Sought: a crystal among 9 crystals that contain tin with a band gap of 0.431 eV, to within 0.100 eV. Calculations use mBJ+SOC in VASP, one candidate after another. The calculations start from structures already relaxed with r2SCAN. The table gives the mean atomic mass, already known, for every candidate.

| candidate | mean atomic mass (u) |
|---|---|
| SnPb3Se4 (Pm-3m) | 132.0 |
| SnO2 (P6_222) | 50.2 |
| SiSn (zinc blende) | 73.4 |
| K2Sn2Se5 (C2/c) | 78.9 |
| RbSnI3 (cubic perovskite) | 117.0 |
| KLaSn2O6 (P4/mmm) | 51.1 |
| Si3Sn (P3m1) | 50.7 |
| CsSnI3 (cubic perovskite) | 126.5 |
| Si2GeSn (P-4m2) | 61.9 |

Earlier results for crystals that contain tin link mean atomic mass and band gap: where the mean atomic mass is higher, the band gap is mostly smaller. This rule guides the search.

Calculated first, SnO2 gives a band gap of 4.039 eV. That is too high, so a crystal with a higher mean atomic mass comes next: SnPb3Se4, with 132.0 u. It gives 0.000 eV. A linear estimate puts the target near a mean atomic mass of 123.3 u, so CsSnI3, the nearest remaining at 126.5 u, comes next. The result is 0.339 eV. This crystal is the one that was looked for, so the search ends here.